Search across 9 crystals that contain niobium. Target maximum zone-centre phonon frequency without LO shift: 408.4 cm⁻¹ ± 10.0 cm⁻¹. Each candidate is run with PET-OMat-S in UPET. For each candidate, mean nearest-neighbour distance is already known from earlier calculations:

| candidate | mean nearest-neighbour distance (Å) |
|---|---|
| HfNb4C3 (P6_3/mmc) | 2.33 |
| Ta3NbSi4 (Pmm2) | 2.67 |
| Zr2HfNbSi4 (Pm) | 2.58 |
| TaNbV2CN3 (P4mm) | 2.14 |
| HfNbC2 (P-6m2) | 2.31 |
| TaNbN (P3m1) | 2.18 |
| HfNbW2Si4 (Pmm2) | 2.58 |
| NbCoRhRu (Pmmm) | 2.69 |
| NbN (I4_1md) | 2.24 |

Earlier results for crystals that contain niobium show that a larger mean nearest-neighbour distance mostly comes with a lower maximum zone-centre phonon frequency without LO shift. This guides the choice of candidate.

The first crystal calculated is HfNbC2, with a maximum zone-centre phonon frequency without LO shift of 649.4 cm⁻¹.

Result too high. Next candidate Ta3NbSi4, mean nearest-neighbour distance 2.67 Å, larger than before. Result 392.0 cm⁻¹.

The result is below target, so HfNbW2Si4, with a smaller mean nearest-neighbour distance of 2.58 Å, is next. It gives 409.4 cm⁻¹.

This crystal meets the target within tolerance. The search stops here.